The aim of this search is to find the biaxial strain in the (010) plane at which the density of Ga2AsP (Cm) reaches 4.666 g/cm³, within 0.010 g/cm³. Each run is a PBEsol calculation in the unnamed code. Runs are available only at the following settings: 0, +1, +2 and +3 %.

The first run, at 0 %, gives 4.776 g/cm³. The current result is too high. Since stretching a crystal usually lowers its density, the next setting is chosen on the side that corrects this, which is +2 %. It gives 4.636 g/cm³. Since the results at 0 % and +2 % lie on either side of the target, the next run is placed between them, at +1 %. It gives 4.706 g/cm³. The target of 4.666 g/cm³ lies between the results for +1 % and +2 %, which are neighbouring settings, but neither result is within the tolerance. The closest is +2 %, with 4.636 g/cm³. A straight line between the two results reaches the target at about +1.6 %.